**Finding the strain along [001] under uniaxial stress that gives Zr3Ti4N7 (C2/m) a chosen uniaxial stress**

For Zr3Ti4N7 (C2/m), the question is which strain along [001] under uniaxial stress brings the uniaxial stress to 6.607 GPa within 0.700 GPa. Calculations with PBEsol in the unnamed plane-wave code were used to find out. Because the available runs cover just -1.6, -0.8, +0.8 and +1.6 %, the question can only be answered to the resolution of these settings.

The search began with a run at +0.8 %, giving 3.629 GPa.
It is known that more stretching needs more tensile stress. As the result up to this point was too low, this pointed towards +1.6 %, which gave 6.949 GPa.
The result is within the tolerance of the target, so the search finished after two runs.